The aim is a crystal among 12 crystals of three elements whose effective hole mass is 2.41 mₑ, within 0.06 mₑ. The effective hole mass is obtained with PBEsol+D3 in GPAW 26.7.0 for one candidate after another. All calculations use crystal structures relaxed previously with PBE+D3(BJ). The table lists the minimum direct gap of each candidate from earlier calculations.

```
candidate,structure,minimum direct gap (eV)
As4P3Cl3,Pc,0.68
InBiSe3,P2_1/m,0.39
GaIn2Se3,C2/m,1.00
GaInS2,R3m,0.84
BiSbI6,R3,2.10
Al4Se3S,P3m1,2.08
LiAuI4,P2_1/c,0.50
Ga3SeS2,C2/m,1.12
In2SeS,P-3m1,0.42
AlBN2,P-3m1,2.14
SnPbI4,P2/m,1.78
In2SeS,P-6m2,0.34
```

Among crystals of three elements, a larger minimum direct gap has mostly gone with a larger effective hole mass in earlier results. The search uses this to pick the next candidate.

The first candidate is InBiSe3, with an effective hole mass of 0.32 mₑ.

With the value too low, the next candidate is AlBN2, with a larger minimum direct gap (2.14 eV). It yields 2.43 mₑ.

The crystal matches the target of 2.41 mₑ. The search ends after two runs.